One by one, 12 crystals that contain scandium are calculated with r2SCAN+rVV10 in VASP 6.6.1, with the goal of finding a band gap of 0.913 eV within 0.200 eV. The geometries were taken from an earlier relaxation with PBEsol. The following table gives the mean atomic mass, already available for all candidates.

```json
[
  {"candidate": "ScGa3", "structure": "Cu3Au type", "mean atomic mass (u)": 63.5},
  {"candidate": "YSc2AlN4", "structure": "Cm", "mean atomic mass (u)": 32.7},
  {"candidate": "Ba2ScNbO6", "structure": "P4/mmm", "mean atomic mass (u)": 50.9},
  {"candidate": "SrSc2ZrO6", "structure": "P4/mmm", "mean atomic mass (u)": 36.5},
  {"candidate": "ScAl3O6", "structure": "R3", "mean atomic mass (u)": 22.2},
  {"candidate": "CaSc2ZrO6", "structure": "P4/mmm", "mean atomic mass (u)": 31.7},
  {"candidate": "Sc2GaPt8Sb", "structure": "R3m", "mean atomic mass (u)": 153.5},
  {"candidate": "YScAlN3", "structure": "P3m1", "mean atomic mass (u)": 33.8},
  {"candidate": "BaSc2ZrO6", "structure": "P4/mmm", "mean atomic mass (u)": 41.4},
  {"candidate": "ScZnAlO4", "structure": "R3m", "mean atomic mass (u)": 28.8},
  {"candidate": "MgSc2ZrO6", "structure": "P4/mmm", "mean atomic mass (u)": 30.1},
  {"candidate": "Sc2Al2InN5", "structure": "Immm", "mean atomic mass (u)": 32.9}
]
```

The choice of candidates is guided by earlier results for crystals that contain scandium, in which a higher mean atomic mass usually came with a smaller band gap. For ScGa3, the first candidate, the calculated band gap is 0.000 eV. That falls short of the target, which points to a lower mean atomic mass. The next candidate is BaSc2ZrO6 (41.4 u), and it yields 1.646 eV. Fitting a straight line to the last two results places the target at a mean atomic mass of about 51.2 u. Among those left, Ba2ScNbO6 with 50.9 u comes closest, and the calculation returns 0.861 eV. The search thus ends with this crystal, which matches the target of 0.913 eV within the tolerance. In total it took three runs.